## Screening crystals of space group P-43m that contain nitrogen for a target minimum direct gap

This search goes through 9 crystals of space group P-43m that contain nitrogen, calculating the minimum direct gap of each in turn with PBE in GPAW 26.7.0, until one reaches 2.443 eV within 0.100 eV. Known values of the volume per atom, from earlier calculations, for each candidate:

\begin{tabular}{lr}
\hline
candidate & volume per atom (Å³) \\
\hline
Al3InN4 & 11.871 \\
B4AsN3 & 7.824 \\
InB3N4 & 8.145 \\
AlB3N4 & 7.091 \\
ScB3N4 & 7.875 \\
Y3AlN4 & 16.152 \\
GaAl3N4 & 11.081 \\
Sc3InN4 & 14.873 \\
AlIn3N4 & 14.468 \\
\hline
\end{tabular}

Guiding the choice is a trend from earlier results for crystals of space group P-43m that contain nitrogen: those with a larger volume per atom mostly have a smaller minimum direct gap.

A first calculation, for Y3AlN4, returns 0.724 eV. With the value too low, Al3InN4 is tried next for its smaller volume per atom of 11.871 Å³. Result: 2.401 eV. This crystal is the one sought, matching 2.443 eV. The search ends after two runs.